### A target change in volume per atom among point defects in crystals that contain molybdenum

The question is which of 11 point defects in crystals that contain molybdenum has a change in volume per atom of -2.07 %, within 0.09 %. We calculate the change in volume per atom with r2SCAN+D3(BJ) in VASP, one candidate at a time. So before starting, here is the distance to the site's neighbours of each candidate, as found in earlier calculations.

```
candidate  crystal structure                      defect  mean distance to neighbours (Å)
W3MoTe6S2                 Pm                    8.33% Cl                             2.71
WMo3Se3S5                 Pm  Cl-doped, cell of 24 atoms                             2.53
WMo3Se4S4                R3m  Br-doped, cell of 24 atoms                             2.65
NbW2MoS8               P-6m2                    3.12% Sb                             2.92
TiMoS4                 P-6m2                    6.25% Cl                             2.49
TiMoSe2S2               P3m1  As-doped, cell of 24 atoms                             2.64
WMoSeS3                   Cm  Fe-doped, cell of 24 atoms                             2.37
Mo4Se7S                  R3m   N-doped, cell of 24 atoms                             1.99
Mo4Te3S5                P3m1  Se-doped, cell of 48 atoms                             2.55
WMoSe2S2                P3m1  Nb-doped, cell of 48 atoms                             2.50
MoSnS4                 P-6m2                      25% Cl                             2.79
```

The choice is guided by earlier results for point defects in crystals that contain molybdenum, in which a larger distance to the site's neighbours mostly came with a larger change in volume per atom. We start with TiMoS4 with 6.25% Cl, and its change in volume per atom comes out at -0.47 %. The result is above the target, so we pick a crystal with a smaller distance to the site's neighbours, namely Fe-doped WMoSeS3 at 2.37 Å, and get -0.25 %. Against what the rule of thumb suggests, Fe-doped WMoSeS3 takes us further from the target, which shows the distance to the site's neighbours isn't the whole story. Since that's too high, we look for a smaller distance to the site's neighbours. For N-doped Mo4Se7S the distance to the site's neighbours is 1.99 Å, and the result is -2.03 %. Since the result is within the tolerance of the target value, this is the crystal we wanted.